The question was at which share of Li replaced by Na the mean nearest-neighbour distance of LiF (rock salt) comes to 1.9916 Å, within 0.0200 Å. We answered it with PET-OMat-S+D3(BJ) calculations in UPET 0.3.1. The calculations are limited to 0, 25, 75 and 100 %.

The first run, at 100 %, gave 2.3113 Å. Starting at the limit of the range, the first run gave too high a value. The remaining settings all lie on one side of it. Of these, 25 % comes next. Its run gives 2.1077 Å.

A further step in the same direction, to 0 %, gave 1.9950 Å. This lies within the tolerance of the target value. No further runs are needed.